The target is an effective hole mass of 0.962 mₑ, with a tolerance of 0.070 mₑ. We compute candidates from 11 crystals of four elements one after the other, using r2SCAN in the unnamed code.

The table below lists the band gap of each candidate from earlier calculations.

| candidate | band gap (eV) |
|---|---|
| SrMnTeO6 (P312) | 2.3 |
| Cd2HgSeS2 (Imm2) | 0.7 |
| Al2GaIn3N6 (C2/m) | 1.9 |
| Al2CuAuS4 (I-4) | 1.7 |
| YGa2In3N6 (P3m1) | 1.1 |
| AlIn5AsP5 (P3m1) | 0.9 |
| CdPb3Te2Se2 (R3m) | 0.9 |
| AlGa2SbP2 (Imm2) | 1.1 |
| HfTi2Pb3O9 (Cm) | 2.6 |
| BaNbSbO6 (P312) | 3.1 |
| CsK3Tl4O4 (P1) | 1.6 |

For crystals of four elements, earlier results link a larger band gap with a larger effective hole mass in most cases. The next choice relies on this.

The search opens with AlGa2SbP2. Its effective hole mass is 0.214 mₑ.

This is too low, so we take a crystal with a larger band gap next: Al2CuAuS4, whose band gap is 1.7 eV. It gives 0.981 mₑ.

The result lies within the tolerance. We take this crystal as the answer and end the search.